## The biaxial strain in the (0001) plane at which SrCN2 (R-3m) reaches the wanted isotopically pure lattice thermal conductivity at 300 K

The question was which biaxial strain in the (0001) plane brings the isotopically pure lattice thermal conductivity at 300 K of SrCN2 (R-3m) to 8.24 W/(m K), give or take 0.10 W/(m K). I answered it with PET-OMAD-S runs in UPET. Keep in mind that the settings are limited to -1.6, -0.8, 0, +0.8 and +1.6 %.

I started at +0.8 %. That gave 8.69 W/(m K).

That was above the target, and one run can't show the direction. A second run at +1.6 % gave 7.99 W/(m K).

I could not reach 8.24 W/(m K). The neighbouring settings +0.8 % and +1.6 % bracket it, but both results are outside the tolerance. +1.6 % is closest, with 7.99 W/(m K). A straight line between them crosses the target near +1.31 %.